# Searching over the biaxial strain in the (110) plane to reach a target volume per atom for GeO2 (Fd-3m)

In this example we wanted to know at which biaxial strain in the (110) plane the volume per atom of GeO2 (Fd-3m) reached 21.27 Å³, within 0.04 Å³. We answered this with AM05 calculations in SIESTA. We restricted ourselves to -2, -1, 0, +1 and +2 %, because no calculations could be carried out at any other setting.

The first run, at 0 %, gave 21.50 Å³. At this point the value was too high. We knew that stretching a crystal usually gives it more volume, so we chose -1 % as the next setting, on the side that this pointed to. It gave 21.29 Å³. That result fell within the tolerance of the target, and we ended the search after two runs.